The target is a mean nearest-neighbour distance of 2.691 Å for Sr2Pd4SbAs2P (P4mm), with a tolerance of 0.001 Å. The biaxial strain in the (100) plane is varied, and each setting is calculated with r2SCAN in VASP. Only the values 0, +0.8, +1.6 and +2.4 % can be sampled in the calculations.

The starting point is 0 %. It gives 2.678 Å.

The value is too low at this point. We moved to +1.6 %, since stretching a crystal usually moves its atoms apart. The new value is 2.691 Å. The result is within the tolerance, so the search stops. In total we made two runs.